Here we go through 14 crystals that contain osmium, calculating the formation energy of one at a time with PBE+U in VASP 6.6.1, until one reaches -1.749 eV/atom within 0.100 eV/atom. From earlier calculations, the candidates have the following volumes per atom.

```
candidate    structure  volume per atom (Å³)
GdHo2NiOs         C2/m                 23.44
Sr2NiOsO6         I4/m                 12.56
La5CoOs3O16        P-1                 13.10
GdAlOs2C          Cmcm                 16.22
Co2Os2O7         Fd-3m                 11.35
Ba3MnOs2O9        P3m1                 13.77
Fe2OsReO8       P2_1/m                 10.96
Eu2Fe3Os      P6_3/mmc                 18.11
EuOs4Bi12         Im-3                 28.06
Ca2CoOsO6       P2_1/c                 11.78
GdEr2OsGe3        Cmcm                 20.87
Cr2OsO6       P4_2/mnm                 10.68
Ba3NiOs2O9    P6_3/mmc                 13.86
Li3Gd2Os      P6_3/mmc                 19.90
```

For crystals that contain osmium, earlier results suggest that the volume per atom and the formation energy tend to rise together. That helps in choosing which candidate to try.

1. The first candidate is Li3Gd2Os, and its formation energy comes out as 0.042 eV/atom.
2. This is too high, so we go to a crystal with a smaller volume per atom: Co2Os2O7, whose volume per atom is 11.35 Å³. It gives -1.263 eV/atom.
3. Since the value is too high, we move to Cr2OsO6, which has a smaller volume per atom (10.68 Å³). The result is -1.947 eV/atom.
4. The result is below the target. Next is Fe2OsReO8, with a larger volume per atom of 10.96 Å³, which gives -1.711 eV/atom.

This is the crystal we were after, which ends the search after four runs.